The question is at which share of Ti replaced by V the formation energy of TiO2 (Pbca) reaches -2.757 eV/atom. A tolerance of 0.030 eV/atom is allowed. Calculations with r2SCAN in VASP answer it. The available settings are 0, 37.5, 50, 87.5 and 100 %. No others can be used.

A run at 0 % comes first. It returns -3.367 eV/atom. An extreme setting was tried first. The value there is too low. Only one direction is left open. Setting 50 % is run next. It yields -2.999 eV/atom. The linear estimate from the last two runs is about 83 %. We run the nearest setting, 87.5 %. The result is -2.741 eV/atom. This is within the tolerance. The search ends.